We want to find the share of Si replaced by Sn at which SiGe (zinc blende) has a density of 5.57 g/cm³, to within 0.08 g/cm³. The calculations are done with PET-OMAD-S in UPET. Each run must use one of the settings 0, 25, 50, 75 and 100 %. Other settings are not available.

We begin with 0 %, which yields 3.94 g/cm³.

The first run used a setting at one end of the available range, and its result came out too low. Only settings on one side are left to try, so the next run uses 25 %. It gives 4.48 g/cm³.

Drawing a straight line through the last two results, we expect the target near 75 %. The closest setting we can use is 75 %. It gives 5.28 g/cm³.

A straight line through the last two runs reaches the target at about 93 %. The nearest available setting is 100 %, which gives 5.57 g/cm³.

The result is within the tolerance, which completes the search. In total we made four runs.